The goal was to find, among 8 crystals that contain cadmium, a crystal with a band gap of 0.31 eV, give or take 0.05 eV. Candidates were calculated one by one with RPBE+D3 in VASP 6.6.1. All crystal structures had been relaxed beforehand using PBE.

Each candidate's mean atomic mass was already available and is listed below.

```
candidate    structure  mean atomic mass (u)
BaCd2P2          P-3m1                    85
Mg2CdO3           Immm                    35
CaZnCd            Ima2                    73
CdTe          wurtzite                   120
CdS        zinc blende                    72
BaCd2As2         P-3m1                   102
BaCd2Sb2         P-3m1                   121
Cd5Se2S3            Cm                    82
```

Among crystals that contain cadmium, a higher mean atomic mass had mostly gone together with a smaller band gap in earlier results. The search made use of this.

The search began with BaCd2P2, which gave 0.85 eV. Too high, and the search moved to a higher mean atomic mass, choosing BaCd2As2 (102 u), which gave 0.34 eV. That was close enough to 0.31 eV, so this crystal was the one the search had been looking for. It took two runs.